Goal: find among 9 films that contain germanium a crystal whose ionisation energy is 4.12 eV, within 0.10 eV. Each candidate was calculated separately with WC in GPAW 26.7.0. The structures used here had been relaxed beforehand with r2SCAN. The band gap of each candidate was already known from earlier calculations and is listed below.

```json
[
  {"candidate": "GeO2(0001)", "crystal structure": "P3_221", "film": "5.7 Å", "band gap (eV)": 2.21},
  {"candidate": "Si4GeSn(010)", "crystal structure": "Imm2", "film": "18.0 Å, H-capped", "band gap (eV)": 0.32},
  {"candidate": "GePb2C(11-20)", "crystal structure": "R3m", "film": "4.0 Å", "band gap (eV)": 0.47},
  {"candidate": "GeSnTeSe(11-20)", "crystal structure": "R3m", "film": "8.4 Å", "band gap (eV)": 0.74},
  {"candidate": "Mg2Ge(111)", "crystal structure": "antifluorite", "film": "11.0 Å", "band gap (eV)": 0.43},
  {"candidate": "GePb3C2(11-20)", "crystal structure": "P3m1", "film": "5.9 Å", "band gap (eV)": 0.41},
  {"candidate": "SiGe(010)", "crystal structure": "Cm", "film": "7.9 Å, H-capped", "band gap (eV)": 1.16},
  {"candidate": "Si3GeSn2(11-20)", "crystal structure": "P3m1", "film": "4.1 Å, H-capped", "band gap (eV)": 1.98},
  {"candidate": "TiGeO4(010)", "crystal structure": "Cmmm", "film": "13.0 Å", "band gap (eV)": 1.31}
]
```

The choice followed earlier results for films that contain germanium, in which a larger band gap was mostly accompanied by a higher ionisation energy.

The search began with GeO2(0001). Its ionisation energy was 8.11 eV. This was too high, so a crystal with a smaller band gap came next: GePb2C(11-20), whose band gap is 0.47 eV. It gave 4.35 eV. From a linear estimate through the last two results, the target lay near a band gap of 0.36 eV. Of the candidates left, Si4GeSn(010) came closest with 0.32 eV. It gave 4.08 eV. Si4GeSn(010) met the target with 4.08 eV, after three runs.